For ScBO3 (R-3c), I searched for the share of O replaced by S that gives a lattice parameter a of 5.93 Å within 0.06 Å, using r2SCAN in the unnamed plane-wave code. The setting can only take the values 0, 33.3, 66.7, 83.3 and 100 %.

The initial calculation at 33.3 % gives 5.11 Å. Below the target, and one run cannot tell which way to move. At 83.3 %: 5.73 Å.

The last two runs, joined by a straight line, reach the target at roughly 99 %. At 100 %, the nearest possible setting, the result is 5.96 Å. The target was 5.93 Å, and this result is within the tolerance, which ends the search.